I am searching for the biaxial strain in the (0001) plane that brings the density of GaInS2 (P-6m2) to 4.33 g/cm³, within 0.01 g/cm³. Each run is a PET-OMat-S+D3(BJ) calculation in UPET. I can only run the calculations at 0, +0.75, +1.5 and +2.25 %.

First setting tried: +0.75 %. Result: 4.29 g/cm³.

So far the result is too low. I know that stretching a crystal usually lowers its density, so the next setting to try was 0 %. It gave 4.33 g/cm³. That matches 4.33 g/cm³ within tolerance. Done.